# Tuning the volume per atom of TaAlPb2O6 (P4/mmm) through the biaxial strain in the (001) plane

To find the biaxial strain in the (001) plane at which TaAlPb2O6 (P4/mmm) has a volume per atom of 12.421 Å³, within 0.010 Å³, a series of PBE calculations was run in VASP 6.6.1. Only the settings -1, -0.5, 0, +0.5 and +1 % were available for the runs.

A first calculation at +1 % returns 12.715 Å³. At this point the result is too high. It is known that stretching a crystal usually gives it more volume. This points the search toward 0 %, where the value is 12.566 Å³.

From the last two runs, a linear estimate puts the target at about −0.97 %. The closest setting available is −1 %, and there the result is 12.424 Å³. The result lies within the tolerance, and the search is complete after three runs.

For reference, the runs described so far are listed below in the order of calculation.

| strain (%) | volume per atom (Å³) |
|---|---|
| 1 | 12.715 |
| 0 | 12.566 |
| −1 | 12.424 |